This workflow looks for the biaxial strain in the (0001) plane that brings the volume per atom of MoTeSe (P-6m2) to 21.89 Å³, with a tolerance of 0.06 Å³. The calculations use LDA in GPAW. The set of settings for which runs can be carried out is fixed to -1, 0, +1 and +2 %.

The starting point is 0 %, and the result there is 21.40 Å³. A result that is too low can be corrected with a known relation, namely that stretching a crystal usually gives it more volume. Following it, the search continues at +2 %, which gives 22.03 Å³. With the target between the values found at 0 % and +2 %, the search continues at +1 %, in between. The result is 21.71 Å³. The search ends without a setting inside the tolerance. Between +1 % and +2 %, two adjacent settings, the result passes through 21.89 Å³, yet neither run is close enough. The nearer one is +2 %, giving 22.03 Å³, and a linear estimate puts the target at roughly +1.6 %.